Calculations with PBE in the unnamed plane-wave code, performed for one candidate at a time, were used to find which of 12 crystals of space group P4/mmm has a mean nearest-neighbour distance of 2.10 Å, within 0.02 Å. Known values of the mean atomic mass for all candidates are given in the following table.

| candidate | mean atomic mass (u) |
|---|---|
| Ba2TiTaO6 | 60 |
| ZnSnPF | 59 |
| Sc2TiAlO6 | 26 |
| NbRuPb2O6 | 70 |
| HfRuPb2O6 | 79 |
| TaNbC2 | 74 |
| Mn2Fe4CoPt | 73 |
| Al2NiRu | 53 |
| Pd2SiGe | 78 |
| AuPd | 152 |
| Sr2ZrSnO6 | 48 |
| LaTi2CuO6 | 39 |

Earlier results for crystals of space group P4/mmm show that those with a higher mean atomic mass mostly have a larger mean nearest-neighbour distance, and this trend guided the choice of candidates.

1. Starting with Sc2TiAlO6, we obtain a mean nearest-neighbour distance of 1.98 Å.
2. Next, Sr2ZrSnO6 was chosen for its higher mean atomic mass of 48 u, since the previous value was too low. It yields 2.23 Å.
3. From the last two results, a straight line meets the target at a mean atomic mass of roughly 37 u. Among those left, LaTi2CuO6 is nearest with 39 u, and its result is 2.09 Å.

No other candidates were needed, because this crystal meets the target of 2.10 Å within the tolerance.